### Target band gap among crystals that contain aluminium

This search looked among 11 crystals that contain aluminium for one with a band gap of 2.637 eV, within 0.060 eV, calculating one candidate after another with HSE06 in VASP. The structures used here came from an earlier relaxation with PBEsol. The candidates, with their mean atomic mass as already known:

| candidate | structure | mean atomic mass (u) |
|---|---|---|
| ZnAlAsS | R3m | 49.84 |
| Y5AlN6 | P-6m2 | 46.30 |
| AlIn4Sb5 | Imm2 | 109.51 |
| YAlO3 | R3m | 32.78 |
| AlIn5P6 | P-4m2 | 65.58 |
| AlGaInAs3 | Pmm2 | 72.72 |
| AlGaIn2As4 | Pmm2 | 78.25 |
| Al2GaInAs3P | Amm2 | 61.78 |
| InAlSb2 | I-42d | 96.33 |
| Al3In4As7 | C2 | 76.05 |
| YAl2InN4 | P2/m | 39.21 |

The choice was guided by earlier results for crystals that contain aluminium, in which a higher mean atomic mass mostly went with a smaller band gap.

1. First, Al3In4As7 was calculated: 1.378 eV.
2. Since the value fell short of the target, Y5AlN6, with its lower mean atomic mass of 46.30 u, was taken next, giving 1.941 eV.
3. Being too low, the result pointed to a lower mean atomic mass. YAlO3 (32.78 u) was calculated next and gave 5.608 eV.
4. A straight line through the last two results put the target at a mean atomic mass of about 43.73 u. Of the candidates left, YAl2InN4 came nearest, at 39.21 u, and gave 2.625 eV.

Its result matched 2.637 eV within the tolerance, which made it the crystal looked for.